We want a crystal with a density of 10.122 g/cm³, to within 0.200 g/cm³, from a list of 12 crystals that contain carbon. The calculations, with LDA in Quantum ESPRESSO, go one candidate at a time.

To guide the choice, the table below gives the mean atomic mass of each candidate, which is known in advance.

| candidate | mean atomic mass (u) |
|---|---|
| Ga4C (Pm-3m) | 58 |
| WSiC2 (Pm) | 59 |
| TiTaC2 (R-3m) | 63 |
| Nb4CN3 (Cm) | 53 |
| Ti2C (Fd-3m) | 36 |
| TiWCN (P3m1) | 64 |
| Zr4HfCN4 (R-3m) | 61 |
| WMoSiC (Pmm2) | 80 |
| Hf2TiC3 (I4/mmm) | 73 |
| Zr3HfC2N2 (Cm) | 63 |
| NbSi2C3 (P3m1) | 31 |
| TaCrWC (P-6m2) | 107 |

In earlier results for crystals that contain carbon, the mean atomic mass and the density have mostly risen together, so that a higher mean atomic mass meant a higher density. The search follows this trend.

First in line is Nb4CN3, with a result of 8.333 g/cm³.

Since the value falls short, the search moves to TiWCN, whose mean atomic mass of 64 u is higher. It gives 10.890 g/cm³.

A linear estimate from the two latest results suggests a mean atomic mass of roughly 61 u. Among those not yet tried, Zr4HfCN4 is nearest, with 61 u. Its result is 8.688 g/cm³.

The result is below the target. Turning to a crystal with a higher mean atomic mass, we pick TiTaC2 (63 u) and get 10.247 g/cm³.

With 10.247 g/cm³, TiTaC2 meets the target of 10.122 g/cm³. The search took four runs.